# Tuning the in-plane stress of BN (P6_3/mmc) by biaxial strain in the (0001) plane

The aim is to find the biaxial strain in the (0001) plane at which BN (P6_3/mmc) has an in-plane stress of -15.3 GPa to within 3.0 GPa. Each run is an rVV10 calculation in the unnamed plane-wave code. Runs are restricted to -2.4, -1.2, +1.2 and +2.4 %, with no intermediate settings possible.

A first calculation at +2.4 % returns 22.3 GPa. Because more stretching needs more tensile stress, a value that is too high points to -1.2 % as the next setting. That run gives -13.4 GPa. This meets the target within the tolerance, which ends the search.